# Finding the biaxial strain in the (111) plane that gives K2NaAlF6 (Fm-3m) a chosen density

At which biaxial strain in the (111) plane does the density of K2NaAlF6 (Fm-3m) come to 3.125 g/cm³, within 0.008 g/cm³? We determine this with r2SCAN in the unnamed code. Calculations are possible at -2, -1, 0, +1 and +2 % and at no intermediate or further settings.

Our first run uses 0 % and returns 3.045 g/cm³. The current result is too low. It is known that stretching a crystal usually lowers its density. The search accordingly steps to -2 %, where the value becomes 3.123 g/cm³. With this value inside the tolerance, no further run is needed.